## Finding the share of Al replaced by Ga that gives AlAgS2 (P3m1) a chosen lattice parameter c

The question is: what share of Al replaced by Ga brings the lattice parameter c of AlAgS2 (P3m1) to 6.8456 Å, to within 0.0004 Å? The calculations use r2SCAN in VASP 6.6.1. Runs can be done at 0, 33.3, 66.7 and 100 %, and at no other setting.

At 0 %, the first run gives 6.8480 Å. The result of the first run, made at the edge of the range of settings, was above the target. This leaves settings on one side only. Of these, 66.7 % is run next, with the result 6.8433 Å. A straight line through the last two runs reaches the target at about 34 %. The nearest available setting is 33.3 %, and it gives 6.8457 Å. No further runs are needed, because this value is within the tolerance. In total, the search took three runs.